Target: a volume per atom of 30.30 Å³ for GaInSbAs (P3m1), within 0.05 Å³. Setting varied: biaxial strain in the (0001) plane. Each run is calculated with PBE in VASP. Runs are available only at the following settings: -1, -0.5, 0, +0.5 and +1 %.

A first calculation at 0 % gives 30.05 Å³. +1 % is chosen next because the value is too low and stretching a crystal usually gives it more volume. The calculation returns 30.51 Å³. From the last two runs, a linear estimate places the target at about +0.54 %. At +0.5 %, the nearest setting available, the result is 30.28 Å³. This value is close enough to the target, and the search stops here.